### On the pressure at which Zr2TiVSi4 (Pmm2) attains a set change in volume per atom

Sought: the pressure at which the change in volume per atom of Zr2TiVSi4 (Pmm2) reaches -2.3 %, within 0.3 %. This is answered by calculations with r2SCAN in VASP 6.6.1. No settings other than 3, 6, 9 and 12 GPa are available for runs.

First, 9 GPa is tried, giving -5.9 %. This lies below the target. For a second point, the run at 3 GPa gives -2.2 %. This result lies within the tolerance, so no further runs are needed. Total: two runs. Exactly -2.3 % would be expected at about 3.16 GPa, interpolating between runs.